Finding the share of Sn replaced by Ge that gives Sn5Se3S7 (single layer) a chosen lattice parameter a

The question was at which share of Sn replaced by Ge the lattice parameter a of Sn5Se3S7 (single layer) reached 3.696 Å, within 0.010 Å. We answered it with PBEsol calculations in VASP 6.6.1. We could run the calculations at 0, 40, 60, 80 and 100 % and at no other settings.

The first run was at 60 %. It gave 3.553 Å.

The value lay below the target. One run could not tell us which way to move. At 80 %, we got 3.503 Å.

The linear estimate from the last two runs was about 3 %. The nearest setting we could use was 0 %. There the value was 3.695 Å.

That met the tolerance. The search was over after three runs.